Calculations with PBE in the unnamed code search 13 bismuth-doped crystals for a change in volume per atom of 0.9 %, within 0.2 %, one candidate at a time. Earlier calculations supply the distance to the site's neighbours for all candidates, and the table below lists them.

```
candidate   crystal structure                      defect  mean distance to neighbours (Å)
ZnSiN2                 Pna2_1  Bi-doped, cell of 32 atoms                           2.1865
Hf2TiVN4                 P2/m  Bi-doped, cell of 32 atoms                           2.3667
NbN                 NiAs type  Bi-doped, cell of 36 atoms                           2.4259
Sb4Te4SeS                  P1  Bi-doped, cell of 30 atoms                           3.0595
CoSi2                fluorite  Bi-doped, cell of 24 atoms                           2.4834
Cu2HgSnS4               I-42m  Bi-doped, cell of 32 atoms                           2.6692
HfTiNi2Sn2             Pmn2_1  Bi-doped, cell of 24 atoms                           2.9072
HfSiN2O                  P2_1  Bi-doped, cell of 30 atoms                           2.2021
HfTi2WO8                 Cmm2  Bi-doped, cell of 24 atoms                           2.2977
SnPb3Te3Se             P4/mmm  Bi-doped, cell of 32 atoms                           3.1687
K5Te3                    I4/m  Bi-doped, cell of 32 atoms                           3.8654
SiGe6                    C2/m  Bi-doped, cell of 28 atoms                           2.7367
Ni8Si3Ge5                  Pm  Bi-doped, cell of 32 atoms                           2.6025
```

Among bismuth-doped crystals, a larger distance to the site's neighbours mostly goes with a smaller change in volume per atom, as earlier results show. The search uses this to pick candidates.

First in line is Bi-doped Cu2HgSnS4, with a calculated change in volume per atom of 1.4 %.

Too high, so we pick a crystal with a larger distance to the site's neighbours. The choice is Bi-doped SiGe6, at 2.7367 Å, which gives 3.9 %.

The result for Bi-doped SiGe6 runs against the rule of thumb and moves away from the target. Since the distance to the site's neighbours is not the whole story, the search carries on. Since the value is too high, the search moves to Bi-doped SnPb3Te3Se, whose distance to the site's neighbours is larger at 3.1687 Å. Its result is 0.1 %.

The last two results, joined by a straight line, reach the target at a distance to the site's neighbours of about 3.0778 Å. Next comes Bi-doped Sb4Te4SeS, the closest left at 3.0595 Å, which gives −1.6 %.

The result for Bi-doped Sb4Te4SeS moves away from the target, against the rule of thumb, so the distance to the site's neighbours is not all that matters. The search goes on. Since the value is too low, the search moves to Bi-doped HfTiNi2Sn2, whose distance to the site's neighbours is smaller at 2.9072 Å. Its result is 0.8 %.

This crystal is the one the search looks for, so the search ends.